## A crystal of the required surface energy among films with (11-20) faces

The target was a surface energy of 0.76 J/m², with a tolerance of 0.08 J/m², and the candidates were 8 films with (11-20) faces. Each run used PBEsol in Quantum ESPRESSO 7.5 and covered a single candidate. Each candidate's mean nearest-neighbour distance had been calculated earlier. The values were as follows.

| candidate | crystal structure | film | mean nearest-neighbour distance (Å) |
|---|---|---|---|
| NiSe(11-20) | R3m | 9.8 Å | 2.318 |
| InGaZnO4(11-20) | R3m | 5.0 Å | 1.935 |
| SrCaF4(11-20) | R-3m | 4.0 Å | 2.264 |
| Si3C(11-20) | P3m1 | 8.4 Å | 1.987 |
| CdHgS2(11-20) | R3m | 4.1 Å | 2.449 |
| Al5NiCuPt2(11-20) | P3m1 | 8.1 Å | 2.428 |
| BN(11-20) | wurtzite | 5.1 Å | 1.463 |
| V2SiC(11-20) | R-3m | 4.3 Å | 2.056 |

The choice was guided by earlier results for films with (11-20) faces: among them, a larger mean nearest-neighbour distance mostly came with a lower surface energy.

Starting with V2SiC(11-20), we found a surface energy of 2.61 J/m². Since the last result was too high, a candidate with a larger mean nearest-neighbour distance was taken. For CdHgS2(11-20) (2.449 Å), 0.27 J/m² was obtained. The linear estimate from the last two runs was a mean nearest-neighbour distance of about 2.367 Å. Among the crystals left, NiSe(11-20), at 2.318 Å, was nearest, and its calculation gave 0.70 J/m². The value was close enough to 0.76 J/m², and the search stopped with this crystal.